The question is at what share of Te replaced by Se the lattice parameter a of Te (Pm-3m) equals 2.8051 Å, give or take 0.0100 Å. Each run is a PET-OMAD-S calculation in UPET 0.3.1. The choice is limited to 0, 37.5, 62.5, 87.5 and 100 %. Settings in between can't be run.

The first run, at 87.5 %, gives 2.8350 Å. That is too high. One run alone does not tell which way to go, so the next is at 37.5 %. It gives 3.0148 Å. The last two runs, joined by a straight line, point to about 96 %. So the next run is at 100 %, the nearest setting available, and it gives 2.7847 Å. Between 87.5 % and 100 % there are no other settings, and the target of 2.8051 Å lies between their results. Neither result is within the tolerance, so no setting fits. The best we have is 100 %, giving 2.7847 Å. A linear estimate places the target near 95 %.